Target band gap of BaTiO3 (cubic perovskite) and the corresponding shear strain between [001] and [110]

We require the shear strain between [001] and [110] that brings the band gap of BaTiO3 (cubic perovskite) to 1.762 eV (tolerance 0.007 eV). Runs were made with FLEUR MaX-R8.1 at the WC level. The crystal structures were relaxed beforehand with PBEsol. Only the settings 0, +1.5, +3 and +4.5 % are available for calculation.

At +3 % the result is 1.719 eV. Too low, and the direction is not yet known, so a second point was taken at 0 %, giving 1.808 eV. A straight line through the last two runs reaches the target at about +1.6 %. The nearest available setting is +1.5 %, which gives 1.765 eV. This is within tolerance of the target, so the search ends after three runs.